Candidates: 10 crystals that contain aluminium. Target effective hole mass 2.059 mₑ ± 0.070 mₑ. One calculation per candidate, r2SCAN, the unnamed code. Relaxation was done separately, with PBEsol.

From earlier calculations, minimum direct gap is already available for each candidate:

```
candidate    structure  minimum direct gap (eV)
LaAl2BiO6       P4/nbm                    3.669
Al2O3              R-3                    6.800
AlGaIn2As3P         Cm                    0.990
Al2In4Sb3P3         Cm                    0.534
NbAlO4            Pnc2                    3.774
AlGa2In2As5        R3m                    0.542
ScAl2Ga3As6       P3m1                    1.350
Al2InAsP2         P3m1                    2.238
Al5In3P8            Cm                    1.917
Al4Ga4As5P3         Pm                    1.485
```

Among crystals that contain aluminium, those with a larger minimum direct gap have mostly had a larger effective hole mass in earlier results, so the search uses minimum direct gap as a guide. Run 1, LaAl2BiO6: effective hole mass 1.036 mₑ. Below target, so larger minimum direct gap next: Al2O3, minimum direct gap 6.800 eV, gives 2.042 mₑ. This is the crystal sought. Search closed.